For Si3N4 (I-43d), the biaxial strain in the (111) plane that brings the electronic permittivity to 4.706 within 0.009 was sought through calculations with PBE in the unnamed plane-wave code. Only the values -3, -1.5, 0, +1.5 and +3 % can be sampled in the calculations.

At −3 %, the first calculation yielded 4.652. With the first run placed at the end of the range and its value found to be too low, the settings on one side were excluded. The calculation at −1.5 % followed and gave 4.670.

A linear estimate from the last two runs places the target near +1.5 %. The run was made at +1.5 %, the closest setting available, and gave 4.763. A straight line through the last two runs reaches the target at about −0.3 %. The nearest available setting, 0 %, gave 4.707. As this falls within the tolerance, no further settings were examined.